**Determination of the biaxial strain in the (0001) plane at which GaBP2 (R3m) attains a given band gap**

At what biaxial strain in the (0001) plane does the band gap of GaBP2 (R3m) come to 0.83 eV? A result within 0.03 eV is accepted, and each run is made with r2SCAN in GPAW 26.7.0. Only a limited set of settings is available for the calculations, namely -2, -1, 0, +1 and +2 %.

First, the calculation is carried out at 0 %. The result is 0.71 eV.

A value below the target is obtained, and a second point is needed to see the trend. At -1 %, the result is 0.55 eV.

A straight line through the last two runs reaches the target at about +0.8 %. The nearest available setting is +1 %, which gives 0.84 eV.

The required value, 0.83 eV, is reproduced within the tolerance, and the search is concluded.

In the table that follows, the runs are reproduced in the sequence in which they were carried out.

```
strain (%)  band gap (eV)
0                    0.71
-1                   0.55
1                    0.84
```